### Crystals of space group Pmmm: screening by longitudinal speed of sound

This entry looks for a longitudinal speed of sound of 3.2 km/s, to within 0.2 km/s, among 15 crystals of space group Pmmm, calculating one candidate at a time with PBEsol in VASP.

From earlier runs, the volume per atom of each candidate is as follows.

```
candidate	volume per atom (Å³)
Sc3AlN4	10.6
HfTaB4	9.4
Pb4Te2SeS	30.5
TaCoRhRu	13.4
Nb3Al5	16.0
SiGeSn2O8	10.5
SrCaAsCl	27.5
Sc3InN4	11.6
Sc3GaN4	10.8
YScInN3	12.7
Sn4TeSe2S	26.7
Pb4Te3Se	32.2
Ti2AlCu	14.7
Ni3Pd	11.5
Sc2AlGaN4	10.2
```

Earlier results for crystals of space group Pmmm show that those with a larger volume per atom mostly have a lower longitudinal speed of sound. This guides the choice among the candidates. For Nb3Al5, the first candidate, the calculated longitudinal speed of sound is 6.7 km/s. The result lies above the target, so the search moves to a larger volume per atom. Pb4Te2SeS, at 30.5 Å³, gives 3.3 km/s. That matches the target within tolerance, and the search ends with this crystal.